The question here is at which strain along [100] under uniaxial stress the band gap of Si2Ge (C2/m) reaches 0.28 eV, within 0.01 eV. We answer it with PBEsol calculations in VASP 6.6.1. Only the settings 0, +1.2, +2.4 and +3.6 % were available for the runs.

At 0 %, the starting point, the result is 0.44 eV. Since the value from the first run is too high and that run already used the end of the range, every remaining candidate lies on one side. The next candidate, +1.2 %, gives 0.37 eV. From a straight line through the latest two values, the target falls at roughly +2.7 %. Running the nearest setting, +2.4 %, gives 0.28 eV. This is within the tolerance of the target, so the search ends here.